### Choosing the biaxial strain in the (001) plane for a desired phonon-limited electron mobility at 300 K in MgZnSe2 (P-4m2)

The target is a phonon-limited electron mobility at 300 K of 423.25 cm²/(V s) for MgZnSe2 (P-4m2), with a tolerance of 1.00 cm²/(V s), and the setting to be varied is the biaxial strain in the (001) plane. The calculations are done with r2SCAN in VASP. For the mobility, the bands were fitted to HSE06 in VASP, and the electron–phonon couplings come from a GGA in Quantum ESPRESSO. Runs can be carried out only at 0, +0.75, +1.5 and +2.25 %, so the answer has to be found among these settings.

The search begins at 0 %, where the result is 440.87 cm²/(V s). The search began at one of the two extreme settings, and the value obtained there was too high. This leaves only the settings on a single side as options, and +0.75 % was run next. It gave 433.80 cm²/(V s). Since the target has not yet been reached but the direction is correct, the next calculation goes further, to +1.5 %, and gives 422.85 cm²/(V s). The value now agrees with the target of 423.25 cm²/(V s) within the tolerance, and the search is complete after three runs. A closer estimate follows from interpolating between the runs, which gives about +1.473 % for exactly 423.25 cm²/(V s).

Each of the runs mentioned above is listed in the table that follows, in the order of calculation.

| strain (%) | electron mobility at 300 K (cm²/(V s)) |
|---|---|
| 0 | 440.87 |
| 0.75 | 433.80 |
| 1.5 | 422.85 |